Calculations with PBEsol (VASP) were used to establish which biaxial strain in the (001) plane brings the minimum direct gap of KLi3GeO4 (P-1) to 3.661 eV, with a tolerance of 0.005 eV. At -1.5, -1, -0.5 and 0 %, and at no other setting, runs could be performed.

The first run, at -0.5 %, gives 3.622 eV. A second run at -1 % is needed, since the first value lies below the target and says nothing about the direction. It returns 3.649 eV. Still short of the target, the search continues further on at -1.5 %, where the result is 3.675 eV. No available setting meets the target. Between the neighbouring settings -1.5 % and -1 % the results bracket 3.661 eV, but both lie outside the tolerance. Linear interpolation gives about -1.23 % for the target, and the closest result is that of -1 %, at 3.649 eV.